A search among films with (10-10) faces for a given electron affinity

Which of 11 films with (10-10) faces has an electron affinity of 2.408 eV, within 0.100 eV? The electron affinity is calculated with LDA in CP2K 2026.2, one candidate at a time.

For each candidate, the band gap from previous calculations is given in the table below.

```json
[
  {"candidate": "ZnSe(10-10)", "crystal structure": "wurtzite", "film": "10.3 Å", "band gap (eV)": 1.68},
  {"candidate": "InN(10-10)", "crystal structure": "wurtzite", "film": "9.2 Å", "band gap (eV)": 0.34},
  {"candidate": "Na3Bi(10-10)", "crystal structure": "P6_3/mmc", "film": "4.7 Å", "band gap (eV)": 0.23},
  {"candidate": "Cs2ZrF6(10-10)", "crystal structure": "P-3m1", "film": "16.1 Å", "band gap (eV)": 6.83},
  {"candidate": "CdSe(10-10)", "crystal structure": "–", "film": "11 Å, Se at the surface", "band gap (eV)": 1.10},
  {"candidate": "CdS(10-10)", "crystal structure": "NiAs type", "film": "13.2 Å", "band gap (eV)": 0.54},
  {"candidate": "CdCN2(10-10)", "crystal structure": "R-3m", "film": "6.1 Å", "band gap (eV)": 0.55},
  {"candidate": "AlN(10-10)", "crystal structure": "wurtzite", "film": "16.2 Å", "band gap (eV)": 2.98},
  {"candidate": "AlGaCu2O4(10-10)", "crystal structure": "P-3m1", "film": "7.6 Å", "band gap (eV)": 0.88},
  {"candidate": "Cd3Se2S(10-10)", "crystal structure": "–", "film": "11 Å, S at the surface", "band gap (eV)": 1.17},
  {"candidate": "Pb4SeS3(10-10)", "crystal structure": "R-3m", "film": "3.6 Å", "band gap (eV)": 0.58}
]
```

As a guide, earlier data on films with (10-10) faces show that the electron affinity is mostly smaller for those whose band gap is larger.

First, CdS(10-10) is calculated. Its electron affinity is 5.371 eV. Too high. Moving to a larger band gap, the next candidate is AlN(10-10) (2.98 eV), with a result of 2.889 eV. The value lies above the target, so Cs2ZrF6(10-10), whose band gap is larger at 6.83 eV, is calculated next. It gives 0.677 eV. Outcome of the screening: no match. Expected range of band gap, from the results and the search rule: 2.98 eV to 6.83 eV. Untried candidates in that range: none. Closest computed value: 2.889 eV, for AlN(10-10).